The question is at which pressure the maximum atomic spin moment of La2MnNiS6 (Fm-3m) reaches 3.091 μB, within 0.009 μB. I answered it with PBE calculations in CP2K 2026.2. The crystal structures were relaxed beforehand with a different method, PBEsol. Only 0, 2.5, 5 and 7.5 GPa are available as settings for the runs, so intermediate values can't be checked directly.

Starting at 0 GPa, the result is 3.206 μB. That first value was too high, and because it came from the setting at the edge of the range, there's just one direction left to try. 2.5 GPa came next and gave 3.143 μB.

A straight line through the last two runs hits the target at about 4.6 GPa. The nearest setting available is 5 GPa, which gives 3.089 μB. This one is inside the tolerance, which ends the search.